## Finding the share of Si replaced by Sn that gives Si5Ge3 (Cm) a chosen mean nearest-neighbour distance

For Si5Ge3 (Cm), we look for the share of Si replaced by Sn that gives a mean nearest-neighbour distance of 2.47 Å, to within 0.01 Å. Each run is a PBE calculation in CP2K 2026.2. Only the settings 0, 40, 60 and 80 % are open to calculation, and no values in between can be tried.

The first run, at 60 %, gives 2.57 Å. The value is too high, but from one run we cannot tell the direction. So we try 40 %, which gives 2.47 Å. That is close enough to the target of 2.47 Å, so we stop.